We search for the strain along [0001] under uniaxial stress at which the volume per atom of GeSnSe4 (P-3m1) reaches 24.856 Å³ within 0.050 Å³, using r2SCAN+D3(BJ) calculations in GPAW. The available settings are limited to -2.4, -1.2, 0, +1.2 and +2.4 %.

A first run at 0 % gives a value of 24.465 Å³. We know that stretching a crystal usually gives it more volume. As the present value is too low, the search continues with +2.4 % and obtains 24.977 Å³. Between 0 % and +2.4 %, where the target lies, we try +1.2 % and obtain 24.720 Å³. The search ends without a match. The neighbouring settings +1.2 % and +2.4 % bracket the target of 24.856 Å³, yet both results lie outside the tolerance. +2.4 % comes closest, at 24.977 Å³, and a straight line between the two results crosses the target near +1.8 %.